This section searches 11 crystals that contain molybdenum for one with a longitudinal speed of sound of 5.3 km/s, to within 0.1 km/s. Candidates are calculated one at a time with PET-OMat-S in UPET 0.3.1.

Earlier calculations provide the mean nearest-neighbour distance of each candidate, and the table below summarises them.

| candidate | mean nearest-neighbour distance (Å) |
|---|---|
| Hf2NbMoC4 (R3m) | 2.255 |
| Cr3Ga2Mo3 (R32) | 2.454 |
| Ti2Mo2C3 (R3m) | 2.129 |
| TiCrMoN3 (P3m1) | 2.093 |
| CrMo3N4 (P-3m1) | 2.131 |
| CrW2MoN4 (P3m1) | 2.136 |
| HfMoO4 (P2_1) | 2.083 |
| NbW2Mo (P4mm) | 2.768 |
| TaVMo2P4 (Pmm2) | 2.449 |
| CrMoC2S2 (P2/m) | 2.059 |
| Co7W3Mo3 (R3m) | 2.486 |

For crystals that contain molybdenum, it is known from earlier results that the mean nearest-neighbour distance and the longitudinal speed of sound mostly move in opposite directions: those with a larger mean nearest-neighbour distance tend to have a lower longitudinal speed of sound. This served as a guide in choosing.

The search begins with TaVMo2P4, for which the calculation gives 6.7 km/s. The value exceeds the target, and the search therefore moves to a larger mean nearest-neighbour distance. For NbW2Mo, with a mean nearest-neighbour distance of 2.768 Å, the result is 5.3 km/s. With 5.3 km/s, NbW2Mo meets the target of 5.3 km/s, and the search ends after two runs.